## Finding a crystal with a target Debye temperature among crystals that contain cadmium

We search 10 crystals that contain cadmium for a Debye temperature of 244.38 K, within 6.00 K, and calculate the Debye temperature for one candidate at a time with Stillinger-Weber in LAMMPS. The table below lists the mean nearest-neighbour distance for each candidate, taken from earlier calculations.

| candidate | mean nearest-neighbour distance (Å) |
|---|---|
| ZnCd2Hg3Te6 (P3m1) | 2.754 |
| Zn2CdTeSe2 (P3m1) | 2.529 |
| Cd3Hg3Te5Se (P3m1) | 2.753 |
| Zn3Cd2SeS4 (Cm) | 2.403 |
| Cd4Te2SeS (Cm) | 2.643 |
| Zn2Cd3HgSe6 (Cm) | 2.524 |
| Zn3Cd2Te2Se3 (R3m) | 2.545 |
| ZnCd4HgTe6 (Pm) | 2.747 |
| Zn5Cd3S8 (P3m1) | 2.373 |
| Zn2CdHgTe2Se2 (Pm) | 2.548 |

For crystals that contain cadmium, earlier results link a larger mean nearest-neighbour distance to a lower Debye temperature in most cases, and this guides the choice.

1. We start with Cd4Te2SeS, whose Debye temperature comes out at 225.60 K.
2. Because the result is too low, we move to a smaller mean nearest-neighbour distance and choose Zn2CdHgTe2Se2 (2.548 Å). Its result is 210.71 K.
3. Against the rule of thumb, Zn2CdHgTe2Se2 takes us further from the target. The mean nearest-neighbour distance alone does not decide the outcome, and we go on. With the result below the target, we turn to a smaller mean nearest-neighbour distance. The candidate Zn2Cd3HgSe6 has a mean nearest-neighbour distance of 2.524 Å and gives 243.15 K.

That is close enough to 244.38 K, and the search ends with this crystal.